## Searching crystals that contain iron for a target net spin moment per atom

The question here is which of 10 crystals that contain iron has a net spin moment per atom of 1.60 μB, within 0.05 μB. We calculate the net spin moment per atom for one candidate at a time, using SCAN in VASP 6.6.1. Before these calculations, the structures were relaxed with a different method, PBEsol. We start from results that are already available. Earlier calculations give the following values of density of states near the Fermi level for the candidates.

| candidate | structure | DOS within 0.2 eV of the Fermi level (states/eV per atom) |
|---|---|---|
| FeNiB2 | I-4m2 | 0.40 |
| FeNi3 | Pmmm | 0.69 |
| Fe2AsI | R3m | 0.45 |
| Fe2CoNi | I-4m2 | 0.66 |
| Fe2PtRu | P4/mmm | 1.23 |
| KBaFe4As4 | C2/m | 0.63 |
| SrHfFe4Ge4 | C2/m | 0.54 |
| MnFeCo3Pt3 | P4mm | 0.74 |
| Fe2N | P-3m1 | 0.69 |
| Fe3Ni4Pt | Pmmm | 0.64 |

For crystals that contain iron, earlier calculations show that the net spin moment per atom is mostly larger where the density of states near the Fermi level is higher. We made use of this trend when choosing candidates.

Our first candidate, KBaFe4As4, gives a net spin moment per atom of 0.81 μB.

The last result falls short, so we go to MnFeCo3Pt3, where the density of states near the Fermi level is higher (0.74 states/eV per atom). The calculation gives 1.61 μB.

This crystal is the one the search was after. Finding it took two runs in total.